Here is how I searched 11 crystals that contain nitrogen for a band gap of 5.945 eV, within 0.200 eV. The runs used HSE06@PBE in GPAW, one candidate at a time. Before these runs, the structures were relaxed with a different method, r2SCAN. The table lists the mean atomic mass of each candidate. These values were known beforehand.

```
candidate,structure,mean atomic mass (u)
Si3Ge2CN8,Pm,25
In2BN3,P6_3mc,47
Mg3CdSi2Ge2N8,P1,31
NaSeCN,R3m,32
Si3Sn3N8,C2,39
AlGa2N3,Imm2,35
BaSrH3Se6N,P-62c,60
Si3N4,Fd-3m,20
K2HN,R3m,23
Al4As2PN,Cm,38
AlB2N3,Cmc2_1,15
```

Earlier results for crystals that contain nitrogen show that those with a higher mean atomic mass mostly have a smaller band gap. I used that to pick the next candidate.

BaSrH3Se6N came first, with a result of 0.664 eV. That falls short. A crystal with a lower mean atomic mass should help, so I ran Si3N4, whose mean atomic mass is 20 u. It gave 4.771 eV. The result was below the target. So I went to a lower mean atomic mass and chose AlB2N3 (15 u). That gave 5.824 eV. That matches 5.945 eV within the tolerance. This is the one. It took three runs.